We search 11 crystals of space group C2 that contain oxygen for a crystal whose Young's modulus is 161.68 GPa to within 5.00 GPa. Each candidate is calculated separately with MACE-MPA-0, using MACE 0.3.16.

Earlier calculations provide the volume per atom of all candidates, listed here.

| candidate | volume per atom (Å³) |
|---|---|
| SrCdAg4O4 | 19.2 |
| CdSi2SnO7 | 12.4 |
| Zr2HfTiSi4O16 | 9.9 |
| SiGe2PbO8 | 16.8 |
| Si4Ge3CO16 | 14.2 |
| MgZn3Si4O12 | 11.6 |
| Al5BO | 17.6 |
| Lu2Y2S5O | 22.5 |
| Mg3ZnGe4O12 | 11.4 |
| LuB3O6 | 12.6 |
| HfTiSi6O16 | 17.0 |

For crystals of space group C2 that contain oxygen, earlier results suggest that the Young's modulus is mostly lower where the volume per atom is larger. We use this as a guide.

Starting with Al5BO, we obtain 71.56 GPa.

This is too low, so we move to a crystal with a smaller volume per atom: CdSi2SnO7, with 12.4 Å³. It gives 159.12 GPa.

This crystal meets the target within the tolerance, and no further candidates need to be checked.